Among 14 crystals with the antifluorite structure, one is to be found whose band gap equals 0.486 eV within a tolerance of 0.100 eV. The candidates are calculated one after another, with r2SCAN in GPAW. All structures used here had been relaxed beforehand, with PBEsol.

Below, each candidate is listed together with its known mean atomic mass.

```
candidate  mean atomic mass (u)
Al2Au                     83.64
Ca2Si                     36.08
Ti2Co                     51.56
V2Ni                      53.53
Li2Te                     47.16
K2Se                      52.39
Ti2Ni                     51.48
Hf2Ni                    138.56
Mg2Si                     25.56
Li2O                       9.96
Na2S                      26.01
Al2Pt                     83.01
Mg2Sn                     55.77
Sr2Si                     67.78
```

For crystals with the antifluorite structure, earlier results indicate that the band gap is mostly smaller where the mean atomic mass is higher. This trend is used in choosing the next candidate.

1. The first candidate chosen is Al2Pt. Its band gap is calculated as 0.000 eV.
2. This is too low, so a crystal with a lower mean atomic mass is taken next: Sr2Si, whose mean atomic mass is 67.78 u. It gives 0.496 eV.

This crystal is therefore the one sought, and the search is ended.